Lattice parameter a of HfO2 (P4_2/nmc) as a function of pressure

For HfO2 (P4_2/nmc), we look for the pressure at which the lattice parameter a equals 3.588 Å within a tolerance of 0.002 Å. The answer is found by running PET-OMat-S calculations in UPET at several settings. Because runs are possible only at 0, 2, 4 and 8 GPa, any setting outside this list lies beyond what the data set can address.

A first calculation at 4 GPa returns 3.570 Å. The result up to here was too low. Given that pressure usually shortens the lattice parameters, the appropriate next setting was 2 GPa, and it gave 3.579 Å. A linear estimate from the last two runs places the target near 0.0 GPa, so the next run is made at the nearest available setting, 0 GPa. It yields 3.589 Å. That result lies close enough to the target of 3.588 Å, and no further runs were needed.